The aim is to find which of 10 crystals that contain tungsten has a density of states near the Fermi level of 0.93 states/eV per atom, within 0.02 states/eV per atom. The density of states near the Fermi level is calculated for one candidate at a time with r2SCAN in the unnamed plane-wave code.

The table below lists the volume per atom of each candidate as obtained in earlier calculations.

```
candidate  structure  volume per atom (Å³)
TiWC2           R-3m                10.189
TaNb2W         F-43m                17.351
ZrTi2WN2        Amm2                13.060
NiIrW2          Pmmm                14.081
RhIrWMo         Pmmm                14.684
TiW7            Cmmm                15.919
WMo3N4         P-3m1                10.031
Ta2W           P-3m1                17.212
Ta3Al2W3         R32                16.296
AlWSe4          Cmmm                22.466
```

Earlier results for crystals that contain tungsten show that a larger volume per atom mostly goes with a higher density of states near the Fermi level. This tendency guided the choice of candidates. The first calculation, for TaNb2W, yields a density of states near the Fermi level of 1.04 states/eV per atom. This result is too high, so a crystal with a smaller volume per atom is taken next: TiW7, with 15.919 Å³. It gives 0.53 states/eV per atom. From the last two results, a linear estimate gives a volume per atom of roughly 17.042 Å³. The nearest remaining candidate, Ta2W, has 17.212 Å³ and gives 0.92 states/eV per atom. Ta2W yields 0.92 states/eV per atom, which satisfies the target of 0.93 states/eV per atom, and the search ends after three runs.